The question here is which of 10 crystals of space group R3m that contain oxygen has a maximum zone-centre phonon frequency without LO shift of 1054.3 cm⁻¹, within 40.0 cm⁻¹. I calculated the maximum zone-centre phonon frequency without LO shift for one candidate at a time with MACE-MPA-0 in MACE 0.3.16.

Earlier calculations give the mean nearest-neighbour distance for every candidate, as shown below.

\begin{tabular}{lr}
\hline
candidate & mean nearest-neighbour distance (Å) \\
\hline
BaHfO2 & 2.18 \\
EuCO3 & 1.55 \\
MgRh4O8 & 2.01 \\
Na2Li2SeO & 2.33 \\
EuGdO2 & 2.30 \\
CaZn3O4 & 2.03 \\
Mg2Zn2GeO5 & 2.00 \\
SrSnO2 & 2.23 \\
GaCuSeO & 2.16 \\
Si3CO8 & 1.51 \\
\hline
\end{tabular}

In earlier results for crystals of space group R3m that contain oxygen, those with a larger mean nearest-neighbour distance mostly had a lower maximum zone-centre phonon frequency without LO shift. I relied on this when choosing the next candidate.

1. I began with Na2Li2SeO, which gave 410.4 cm⁻¹.
2. As the result was below the target, the next candidate needed a smaller mean nearest-neighbour distance. Mg2Zn2GeO5, with 2.00 Å, gave 581.2 cm⁻¹.
3. The value was too low. EuCO3 has a smaller mean nearest-neighbour distance (1.55 Å) and gave 1405.3 cm⁻¹.

The results and the search rule place the wanted crystal at a mean nearest-neighbour distance between 1.55 Å and 2.00 Å. Because no untried candidate lies in that range, the search ends here after three runs. Of the crystals computed, EuCO3 came nearest, at 1405.3 cm⁻¹.